## Data for Sn (I4_1/amd): Fermi velocity against biaxial strain in the (100) plane

The biaxial strain in the (100) plane at which the Fermi velocity of Sn (I4_1/amd) comes to 14.434 ×10⁵ m/s, within 0.020 ×10⁵ m/s, is sought. Calculations were performed with HSE06 in the unnamed code. No settings other than -0.8, 0, +0.8 and +1.6 % were considered in the calculations.

The value obtained in the first run, at 0 %, is 14.383 ×10⁵ m/s. The result lies below the target. To find the direction, a second run is performed at +0.8 %, which yields 14.247 ×10⁵ m/s. As the last step led away from the target, −0.8 % is tried instead, on the other side, giving 14.442 ×10⁵ m/s. This value lies within the tolerance, so the search was concluded after three runs. An interpolation between the runs gives about −0.692 % for exactly 14.434 ×10⁵ m/s.

The runs are summarized in the following table in the order in which they were made.

| strain (%) | mean Fermi velocity (×10⁵ m/s) |
|---|---|
| 0 | 14.383 |
| 0.8 | 14.247 |
| −0.8 | 14.442 |